**Ba4AlSn3 (Pmm2): locating a target density as a function of biaxial strain in the (001) plane**

The biaxial strain in the (001) plane at which the density of Ba4AlSn3 (Pmm2) reaches 4.786 g/cm³, within 0.010 g/cm³, is determined from PET-MAD-S 1.6 calculations performed with UPET. The search was confined to the discrete settings 0, +1.2, +2.4 and +3.6 %.

At 0 %, a value of 4.935 g/cm³ is obtained.

The value obtained so far was too high. Since stretching a crystal usually lowers its density, the search was moved to +2.4 %, where 4.782 g/cm³ was obtained. This result is within the tolerance, so the search was concluded.